Which strain along [0001] under uniaxial stress gives Sc2GaInO6 (P-3m1) a transverse strain of 0.267 % within 0.030 %? Runs with PBE in VASP 6.6.1 answer this. The available settings are limited to -1.5, -0.75, +0.75 and +1.5 %.

Run 1 at +0.75 %: -0.129 %. Current value: too low. Because a crystal that is stretched in one direction usually shrinks across it, the search moves to -0.75 % and obtains 0.137 %.

The last two runs, joined by a straight line, put the target near -1.48 %. At -1.5 %, the closest setting available: 0.285 %. That matches 0.267 % within tolerance, and the search stops here, after three runs.